### Adjustment of share of W replaced by Ta to reach the required lattice parameter a of WN (WC type)

For WN (WC type), the share of W replaced by Ta is varied until the lattice parameter a equals 2.979 Å within 0.008 Å. Each run is a MACE-MPA-0 calculation in MACE. Calculations can be carried out for 0, 33.3, 66.7 and 100 % only, and at no other setting.

Run 1 at 0 %: 2.812 Å.
First run at an extreme setting: value too low. Remaining settings are all on one side. Next run: 66.7 %, result 2.911 Å.
Correct direction, insufficient step. Next: 100 %. Result: 2.974 Å.
This satisfies the tolerance, so no further runs are needed. Total: three runs.